A search over strain along [110] under uniaxial stress for a chosen density of TiNbAlO6 (P4_2nm)

Calculations with PBEsol in VASP were used to determine at which strain along [110] under uniaxial stress the density of TiNbAlO6 (P4_2nm) came to 4.63 g/cm³, within 0.01 g/cm³. Only the settings 0, +1, +2 and +3 % were available for the runs.

A first run was made at 0 % and gave 4.73 g/cm³.

At this stage the result was too high. It is known that stretching a crystal usually lowers its density, so the search moved to +2 %. There the value was 4.66 g/cm³.

A linear estimate from the last two runs put the target at about +2.9 %, so the next run was made at the nearest available setting, +3 %. It gave 4.63 g/cm³.

This met the target within the tolerance, which concluded the search.